**Search for a target formation energy among crystals that contain silicon**

For 12 crystals that contain silicon, the question is which one reaches a formation energy of -0.773 eV/atom within 0.100 eV/atom. One candidate after another is calculated with PBE+D3(BJ), using VASP. For each candidate, the volume per atom is known from earlier calculations and is given here.

| candidate | structure | volume per atom (Å³) |
|---|---|---|
| HfSiS | P4/nmm | 16.2 |
| HfSiTe | P4/nmm | 20.8 |
| SiP | Cmc2_1 | 19.6 |
| HfSiSe | P4/nmm | 17.6 |
| Cu2SiP2Cl2 | Fmm2 | 20.9 |
| TiSiN2F2 | Cmmm | 11.0 |
| ZrHfSi2O8 | Pmm2 | 11.0 |
| SiS2 | CdI2 type | 17.7 |
| Mg4SiSnO8 | F-43m | 10.5 |
| SiSe2 | P2_1/c | 25.7 |
| Na2ZnSiSe4 | P-3m1 | 24.2 |
| SiC | P6_3mc | 10.3 |

Earlier results for crystals that contain silicon show that those with a larger volume per atom mostly have a higher formation energy, and this guides the choice.

As a starting point, ZrHfSi2O8 is calculated, giving a formation energy of -2.711 eV/atom. A larger volume per atom is needed after this low result, and Cu2SiP2Cl2, at 20.9 Å³, is calculated next, giving -0.189 eV/atom. The last two results, on a straight line, point to a volume per atom near 18.6 Å³. Among the candidates not yet calculated, SiS2 (17.7 Å³) lies nearest and gives -0.714 eV/atom. The result matches the target of -0.773 eV/atom within the tolerance, so this is the crystal that was looked for.